Matching a wanted basal-plane phonon-limited resistivity at 300 K among crystals that contain molybdenum

The question is which of 14 crystals that contain molybdenum has a basal-plane phonon-limited resistivity at 300 K of 15.83 μΩ cm, within 1.00 μΩ cm. The basal-plane phonon-limited resistivity at 300 K is calculated with PBEsol in the unnamed plane-wave code, for one candidate at a time.

The table below lists the Drude plasma energy of each candidate. These values come from earlier calculations.

| candidate | structure | Drude plasma energy (eV) |
|---|---|---|
| Rh5Mo | P-62m | 5.295 |
| WMo2 | P4/mmm | 7.950 |
| NbMo2 | P-3m1 | 8.169 |
| Ta2Mo | I4/mmm | 7.084 |
| Mo2AsN | P-6m2 | 5.110 |
| Ru3Mo | P-6m2 | 7.057 |
| TaMoC2 | P-3m1 | 4.958 |
| TaWMoP3 | P3m1 | 4.573 |
| Zr3Mo2 | R-3m | 4.248 |
| Ta2Mo2CN | I-4m2 | 4.303 |
| Ti2GaMo | P4/mmm | 4.233 |
| TaNbMo | I4mm | 7.244 |
| CuMo | P4/mmm | 7.631 |
| TiTaMo2 | P4mm | 6.586 |

Among crystals that contain molybdenum, the Drude plasma energy and the basal-plane phonon-limited resistivity at 300 K mostly move in opposite directions. So a higher Drude plasma energy points to a lower basal-plane phonon-limited resistivity at 300 K. This guides the next choice.

The search begins with Ta2Mo, which gives 8.86 μΩ cm.

The result is too low. The next candidate is TiTaMo2, with a lower Drude plasma energy of 6.586 eV. It gives 13.76 μΩ cm.

This is too low. So the next candidate should have a lower Drude plasma energy. It is Rh5Mo, with a Drude plasma energy of 5.295 eV. It gives 19.10 μΩ cm.

The wanted Drude plasma energy lies between 5.295 eV and 6.586 eV, judging by the results and the rule that guided the search. No untried candidate falls in this range. The search therefore ends here, after three runs. The closest value was 13.76 μΩ cm, for TiTaMo2.